Searching crystals that contain zinc for a target formation energy

This memo tracks a search through 15 crystals that contain zinc for a formation energy of −0.99 eV/atom, within 0.05 eV/atom. Each candidate is run separately with rev-vdW-DF2 in VASP 6.6.1. We already have the mean atomic mass for all candidates, as shown in the table.

```
candidate    structure  mean atomic mass (u)
ZnSe            P4/nmm                 72.18
Zn3CdS4           P4mm                 54.60
ZnCdO2          P4/mmm                 52.45
ZnGaAgPt         F-43m                109.51
MnZnBr4           P2/m                 73.32
Zn2GeTe3          P3m1                 97.70
ZnTe       zinc blende                 96.49
ZnCu2SnO5         P3m1                 43.46
HfZnGa2O6        P-6m2                 47.93
ZnSnO2          P2_1/m                 54.02
ZnSn3O4            R3m                 60.69
MgZnBr4           P2/m                 68.22
Zn2GeS3           P3m1                 49.93
Zn2PbTe3          P3m1                120.13
ZnSnSe2           P4mm                 85.51
```

Earlier work on crystals that contain zinc gives a useful rule of thumb: higher mean atomic mass, mostly higher formation energy. That is what steers the next pick.

The first candidate is ZnSnO2, and its formation energy comes out at −1.34 eV/atom. That is too low, so we move to a crystal with a higher mean atomic mass: MgZnBr4, at 68.22 u. It gives −1.41 eV/atom. MgZnBr4 moved us further from the target, contrary to the rule of thumb. So mean atomic mass alone does not decide it, and we continue. We fell short, so the next pick has a higher mean atomic mass. That is ZnSnSe2, with 85.51 u, giving −0.25 eV/atom. Linear estimate from the last two results: a mean atomic mass of about 74.48 u. Among the candidates left, MnZnBr4 is closest (73.32 u) and gives −1.01 eV/atom. This crystal fits the requirement, which wraps up the search after four runs.